At which share of Cu replaced by Ge does the lattice parameter a of Cu2O (Pn-3m) come to 4.2876 Å, within 0.0050 Å? I answered this with PET-OMat-S+D3(BJ) calculations in UPET. Runs can be done at 0, 3.12, 6.25 and 12.5 % and at no other setting.

The first run, at 12.5 %, gave 4.3373 Å.
The first run, made at the limit of the available settings, produced a value that was too high. All remaining candidates therefore lay on one side of it, and of these I took 3.12 %, which gave 4.2577 Å.
Drawing a straight line through the last two results, I expected the target near 6.6 %. The closest setting I could use was 6.25 %, which gave 4.2856 Å.
Since this lies within the tolerance, no further runs were needed. The search took three runs in total.